I want to know at which biaxial strain in the (0001) plane the volume per atom of AlBN2 (R3m) comes to 8.41 Å³, within 0.01 Å³. To find out, I run PBE calculations in VASP 6.6.1. For this question, I am limited to -1, -0.5, 0, +0.5 and +1 %.

My first run is at 0 %. The result is 8.34 Å³. My result is too low at this point. Since stretching a crystal usually gives it more volume, the next setting should be +0.5 %. It gives 8.41 Å³. This result lies within the tolerance of the target value, so no further run is needed.